**Finding the biaxial strain in the (001) plane that gives Ti2SiGe (P2/m) a prescribed mean nearest-neighbour distance**

The question to be answered is at which biaxial strain in the (001) plane the mean nearest-neighbour distance of Ti2SiGe (P2/m) reaches 2.5932 Å, within 0.0030 Å. It is answered by calculations with PBEsol in the unnamed code. Only a limited set of settings is available for the calculations, namely -1.5, 0, +1.5 and +3 %.

A starting value of 2.6034 Å is obtained at 0 %. The next setting is fixed by the observation that stretching a crystal usually moves its atoms apart. As the present value is too high, the run is made at −1.5 %. It gives 2.5871 Å. The search is ended without success. Although 2.5932 Å is bracketed by the results for −1.5 % and 0 %, both lie outside the tolerance. The best available setting is −1.5 %, with 2.5871 Å, while interpolation suggests that the target would be reached at about −0.9 %.